## Grüneisen parameter of Ti (hcp) as a function of share of Ti replaced by Sc

The search determines the share of Ti replaced by Sc at which the Grüneisen parameter of Ti (hcp) reaches 0.807 to within 0.007, using r2SCAN calculations in VASP 6.6.1. Values exist only at 0, 50, 87.5 and 100 %, with no intermediate settings.

The search starts at 0 %, with 1.098. The next run uses 87.5 % and gives 0.822. It lies on the only remaining side, because the first run, at an extreme setting, was too high.

A further step, to 100 %, yields 0.804. This meets the target within the tolerance and concludes the search.